Calculations with PET-MAD-S 1.6 in UPET 0.3.1 are used to identify which of 12 crystals that contain arsenic has a density of 3.75 g/cm³, within 0.20 g/cm³. The candidates are treated one at a time. The known mean atomic masses of the candidates are listed in the table below.

| candidate | structure | mean atomic mass (u) |
|---|---|---|
| TaWMo2As6 | Cm | 100.62 |
| Cu3AsSe4 | Amm2 | 72.68 |
| In3B5As8 | Pm | 62.37 |
| GaAs | zinc blende | 72.32 |
| Al5As4P | I-4m2 | 46.56 |
| Al6AsN5 | P3m1 | 25.57 |
| NbMoAs2 | P2_1/m | 84.67 |
| Si3As4 | P-43m | 54.85 |
| Cs2AuAsF6 | Fm-3m | 65.17 |
| Al2InAsP2 | Cm | 50.94 |
| GaInAs2 | Cm | 83.60 |
| NaMgAs | P4/nmm | 40.74 |

Within crystals that contain arsenic, earlier results show a higher density mostly accompanying a higher mean atomic mass, which guides the selection.

Starting with Cu3AsSe4, the calculation gives a density of 5.56 g/cm³.

Since the value is too high, a candidate with a lower mean atomic mass follows, namely Al2InAsP2 with 50.94 u. The calculation gives 3.69 g/cm³.

This crystal is therefore the one sought, and the search ends.